Adjusting biaxial strain in the (001) plane to obtain a given volume per atom for Li6MoSiO8 (Pm)

At which biaxial strain in the (001) plane does the volume per atom of Li6MoSiO8 (Pm) reach 11.32 Å³, within 0.03 Å³? Calculations with PBE in VASP are used to answer this. Calculations are available at -1.5, 0, +1.5 and +3 % and at no other settings.

The search opens with a run at 0 %, which gives 10.86 Å³. With the current result too low, the next step follows from the fact that stretching a crystal usually gives it more volume. That step is +3 %, and its value is 11.31 Å³. Here the result agrees with the target of 11.32 Å³ to within the tolerance, and the search closes after two runs.